This brief searches 10 crystals of space group Pmmn for a formation energy of -0.394 eV/atom within 0.050 eV/atom. Candidates are calculated one by one with r2SCAN in VASP 6.6.1. Earlier calculations supply the mean nearest-neighbour distance for the candidates, tabulated here.

```
candidate	mean nearest-neighbour distance (Å)
TaNbP2	2.51
Zr2CN	2.31
V2O5	1.70
Cs3AgGe4	2.96
ScTaSnAs	2.65
TaNi3	2.50
NbNi3	2.51
Au3Pd	2.83
VNi3	2.46
Ag2PdSn	2.82
```

In crystals of space group Pmmn, as earlier results show, a higher formation energy mostly accompanies a larger mean nearest-neighbour distance. The search uses this as a guide.

Starting with Au3Pd, the calculated formation energy is -0.084 eV/atom. That is too high. The next candidate has a smaller mean nearest-neighbour distance: ScTaSnAs (2.65 Å), which gives -0.452 eV/atom. A straight line through the last two results puts the target at a mean nearest-neighbour distance of about 2.68 Å. Of those left, Ag2PdSn comes nearest (2.82 Å) and gives -0.166 eV/atom. Search closed without a match. On the results so far and the rule guiding the search, the wanted crystal should have a mean nearest-neighbour distance between 2.65 Å and 2.82 Å, but none of the untried candidates falls within that range. The nearest result was that of ScTaSnAs, at -0.452 eV/atom.